## Finding the pressure that gives CaTiO3 (cubic perovskite) its wanted volume per atom

The task: find the pressure that gives CaTiO3 (cubic perovskite) a volume per atom of 11.16 Å³, within 0.04 Å³. We use PBEsol in VASP. The available runs use 0, 4, 8, 12 and 16 GPa, and nothing lies in between.

At 16 GPa, the first calculation yields 10.57 Å³. So far the value is too low. We know that pressure lowers the volume per atom. This points to 8 GPa as the next setting, and it yields 10.93 Å³. A straight line through the last two runs reaches the target at about 2.9 GPa. The nearest available setting is 4 GPa, and it gives 11.14 Å³. That is close enough to the target of 11.16 Å³, and the search ends here.

We now gather the runs described so far into one table, keeping the order in which they are carried out.

```
pressure (GPa)  volume per atom (Å³)
16                             10.57
8                              10.93
4                              11.14
```